### Crystals that contain strontium screened for a prescribed formation energy

The aim is to identify which of 15 crystals that contain strontium has a formation energy of -0.75 eV/atom within 0.07 eV/atom. Candidates are calculated one after another with vdW-DF-C09 in SIESTA.

Earlier calculations provide the mean nearest-neighbour distance for each candidate. These values are collected below.

| candidate | mean nearest-neighbour distance (Å) |
|---|---|
| SrHf2SnO6 (P4/mmm) | 2.22 |
| Sr2CuS2O (Immm) | 2.36 |
| SrPbCl4 (P4/nmm) | 2.85 |
| SrCaTiSnO6 (Pmmm) | 2.12 |
| Sr4Ca4Ge3Sn (Pm) | 3.13 |
| Sr2SO (P4/mmm) | 2.82 |
| Sr2ClF3 (Pn-3m) | 2.67 |
| Sr2HfPbO6 (P4/mmm) | 2.24 |
| SrHfO3 (I4/mcm) | 2.18 |
| Sr2TaS2O2 (Imm2) | 2.33 |
| Sr2SnO4 (I4/mmm) | 2.15 |
| SrZrO3 (I4/mcm) | 2.19 |
| SrZrO2 (R3m) | 2.14 |
| Sr2TiSnO6 (P4/mmm) | 2.13 |
| Sr2HfTiO6 (Fm-3m) | 2.14 |

For crystals that contain strontium, it is known from earlier results that a larger mean nearest-neighbour distance is mostly accompanied by a higher formation energy. This trend is used to select the next candidate.

The search starts with Sr2SnO4, which gives -2.65 eV/atom.

This result is below the target, so a crystal with a larger mean nearest-neighbour distance is taken next: SrPbCl4, whose mean nearest-neighbour distance is 2.85 Å. It gives -2.04 eV/atom.

A larger mean nearest-neighbour distance is sought in the next candidate because the last result lies below the target. This leads to Sr4Ca4Ge3Sn, with 3.13 Å, which gives -0.77 eV/atom.

This crystal is therefore accepted as the one looked for, and the search is concluded.